Calculations with r2SCAN in the unnamed code are used to find at which biaxial strain in the (110) plane the mean nearest-neighbour distance of CdSe (zinc blende) comes to 2.6274 Å, within 0.0010 Å. The choice of setting is limited to -3, -2, -1 and 0 %.

A first calculation at 0 % yields 2.6559 Å. The current result is too high. It is known that stretching a crystal usually moves its atoms apart. This points to -2 %, which gives 2.6356 Å.

A straight line through the last two runs reaches the target at about -2.8 %. The nearest available setting is -3 %. It gives 2.6273 Å. That is close enough to 2.6274 Å. No further runs are needed.